Which of 12 crystals of space group Pm has a mean nearest-neighbour distance of 2.7671 Å, within 0.0400 Å? Calculations with PBEsol in VASP, one candidate at a time, can find out.

Each candidate comes with a known mean atomic mass, shown in the following table.

<table>
<tr><th>candidate</th><th>mean atomic mass (u)</th></tr>
<tr><td>Zn2CdGeO4</td><td>47.5</td></tr>
<tr><td>Mo2SiGe3</td><td>73.0</td></tr>
<tr><td>Na2Sb2TeSe3</td><td>81.8</td></tr>
<tr><td>AlIn7Sb2As6</td><td>95.2</td></tr>
<tr><td>Hf2Ni2Si3Ge</td><td>78.9</td></tr>
<tr><td>Y6ZnSiN8</td><td>46.2</td></tr>
<tr><td>Ni2Cu3Ag</td><td>69.3</td></tr>
<tr><td>Al2InBN4</td><td>29.5</td></tr>
<tr><td>NiPd2IrSi4</td><td>72.0</td></tr>
<tr><td>Al5InSb5As</td><td>77.8</td></tr>
<tr><td>In2AgAu2Pd5</td><td>126.4</td></tr>
<tr><td>Bi2SbAs</td><td>153.7</td></tr>
</table>

Earlier results for crystals of space group Pm show that those with a higher mean atomic mass mostly have a larger mean nearest-neighbour distance as well, which helps guide the choice. A calculation for Hf2Ni2Si3Ge opens the search and yields 2.4353 Å. Below the target, then. Next in line is In2AgAu2Pd5, chosen for its higher mean atomic mass of 126.4 u, and it gives 2.7432 Å. That matches the target of 2.7671 Å, so this crystal is the one sought.